**The electron mean free path at 300 K of Cu (fcc) as a function of the pressure**

Using the unnamed code with r2SCAN, runs at several settings were made to find the pressure at which the electron mean free path at 300 K of Cu (fcc) is 47.01 nm, within 0.40 nm. Only the settings 0, 4, 8, 12 and 16 GPa were available for the runs.

The search begins at 0 GPa, where the result is 39.63 nm. A value below the target was obtained in the first run, which used a setting at one end of the range. The search is therefore continued on the one remaining side, with 4 GPa. The result is 41.78 nm. A linear estimate from the last two runs puts the target near 13.7 GPa, so I chose the nearest available setting, 12 GPa, where the result is 45.42 nm. From a linear estimate based on the last two runs, the target should be reached at about 15.5 GPa. Running at the nearest available setting, 16 GPa, gives 46.99 nm. This is close enough to the target of 47.01 nm, so the search ended after four runs.